A crystal with a volume per atom of 17.58 Å³, to within 0.70 Å³, is to be found among 13 crystals that contain titanium. Each candidate is calculated in turn with PBE in the unnamed code. The following table gives the known mean atomic mass of each candidate.

| candidate | mean atomic mass (u) |
|---|---|
| TiTa3N4 (Pm-3m) | 81 |
| TiTe2 (Imm2) | 101 |
| SrTi (rock salt) | 68 |
| KTiNi4 (P4/mmm) | 54 |
| Ti3O (I4/mmm) | 40 |
| Ti2Cl3 (R-3c) | 40 |
| Ti3SnO8 (Immm) | 33 |
| TiTa7 (Fm-3m) | 164 |
| HfTi3O8 (Cmmm) | 38 |
| TiH5 (P-3m1) | 9 |
| ZrTi3N4 (P-6m2) | 36 |
| Ti3NiSi4 (Pmm2) | 39 |
| TiMnH6 (Fm-3m) | 14 |

For crystals that contain titanium, earlier results indicate that the mean atomic mass and the volume per atom mostly rise together. Candidates were therefore chosen on this basis. The first candidate is TiH5, and its volume per atom comes out as 9.88 Å³. With the result too low, KTiNi4 is taken next, as its mean atomic mass of 54 u is higher. It gives 17.85 Å³. The target of 17.58 Å³ is matched within the tolerance by this crystal, and the search was closed after two runs.